Which of 8 crystals with the antifluorite structure has a density of 6.7 g/cm³, within 0.4 g/cm³? We calculate the density one candidate at a time with PBE in the unnamed plane-wave code.

Known values of mean atomic mass for the candidates are as follows.

| candidate | mean atomic mass (u) |
|---|---|
| Al2O | 23.3 |
| Cd2As | 99.9 |
| Cs2Be | 91.6 |
| Cs2Mg | 96.7 |
| Ni2Ir | 103.2 |
| Co2Ru | 73.0 |
| Re2Te | 166.7 |
| Ta2Ru | 154.3 |

Earlier results for crystals with the antifluorite structure show that a higher mean atomic mass mostly goes with a higher density, which guides the choice of candidates.

1. Starting with Cs2Mg, we obtain a density of 2.0 g/cm³.
2. To raise the result, the search moves to a higher mean atomic mass with Ta2Ru (154.3 u), which gives 13.1 g/cm³.
3. Since the value lies above the target, we choose Cd2As, a crystal with a lower mean atomic mass (99.9 u). It returns 6.5 g/cm³.

No further candidates need to be examined, since this crystal meets the tolerance.